Target density of ZnBe5Cd3Hg3S12 (P31m): search over the biaxial strain in the (0001) plane

The density of ZnBe5Cd3Hg3S12 (P31m) is to be brought to 4.93 g/cm³, within 0.02 g/cm³, by choosing the biaxial strain in the (0001) plane. Calculations use r2SCAN in VASP 6.6.1. Only the settings -4.5, -3, -1.5 and 0 % are available for calculation.

Starting at -4.5 %, the result is 5.27 g/cm³. The last result was too high. The relevant physical fact is that stretching a crystal usually lowers its density. Accordingly, -3 % was chosen next. This run gave 5.15 g/cm³. Drawing a straight line through the last two runs gives about -0.2 %. At 0 %, the nearest available setting, the result is 4.93 g/cm³. The target is met within the tolerance. The search ends with this run.